# Search among crystals of space group R-3m for a chosen product of resistivity and mean free path

Question: which of 11 crystals of space group R-3m has a product of resistivity and mean free path of 17.757 ×10⁻¹⁶ Ω m², within 2.000 ×10⁻¹⁶ Ω m²? Method: PBE in SIESTA, one candidate per run.

The table lists the volume per atom of each candidate, taken from earlier calculations.

| candidate | volume per atom (Å³) |
|---|---|
| Ba2N | 33.838 |
| Ca2N | 23.703 |
| LiAg | 16.369 |
| Li3In2 | 19.407 |
| CaGe2 | 24.843 |
| Y2C | 23.003 |
| RuMo | 14.883 |
| CaSi2 | 22.631 |
| CuPt | 14.011 |
| RhRu | 13.946 |
| AuPt | 16.794 |

Earlier data on crystals of space group R-3m link the volume per atom to the product of resistivity and mean free path. A larger volume per atom there mostly means a larger product of resistivity and mean free path. This directs the search.

CuPt is calculated first. It gives 8.225 ×10⁻¹⁶ Ω m². The result is below the target. The next candidate should have a larger volume per atom. AuPt, at 16.794 Å³, gives 8.409 ×10⁻¹⁶ Ω m². Below the target. The search turns to Li3In2, whose volume per atom is 19.407 Å³, a larger value. Its result is 17.141 ×10⁻¹⁶ Ω m². This crystal is the one sought. The search ends.